Adjusting strain along [100] under uniaxial stress to reach a chosen density for Re3B (Cmcm)

For Re3B (Cmcm), at which strain along [100] under uniaxial stress does the density come to 19.195 g/cm³ within 0.010 g/cm³? This is settled by r2SCAN calculations in the unnamed code. The set-up allows -1, 0, +1 and +2 % only, so any answer has to come from one of these.

The first run, at +1 %, gives 19.125 g/cm³. Because stretching a crystal usually lowers its density, and the current value is too low, −1 % is the setting to try next. It gives 19.267 g/cm³. On a straight line through the last two results, the target would lie at about 0.0 %. The nearest setting to hand is 0 %. It gives 19.194 g/cm³. That is near enough to 19.195 g/cm³. Search finished after three runs.